### Tuning the mean nearest-neighbour distance of ZrHfW2P4 (Pmm2) by biaxial strain in the (010) plane

The question was at which biaxial strain in the (010) plane the mean nearest-neighbour distance of ZrHfW2P4 (Pmm2) reaches 2.4903 Å, within 0.0010 Å. We answered it with r2SCAN calculations in VASP. Calculations could be set up at -2.25, -1.5, -0.75 and 0 % and at no other settings.

At -2.25 %, the first calculation gave 2.4829 Å.

Because stretching a crystal usually moves its atoms apart and the last result was too low, the next setting followed directly: -0.75 %. Its run gave 2.4968 Å.

From a linear estimate through the last two runs, the target lay at about -1.45 %. We ran the nearest available setting, -1.5 %, and got 2.4897 Å.

It lay within the tolerance, and the search stopped there.

The runs described above are collected in the following table, in the order they were made.

```
strain (%)  mean nearest-neighbour distance (Å)
-2.25                                    2.4829
-0.75                                    2.4968
-1.5                                     2.4897
```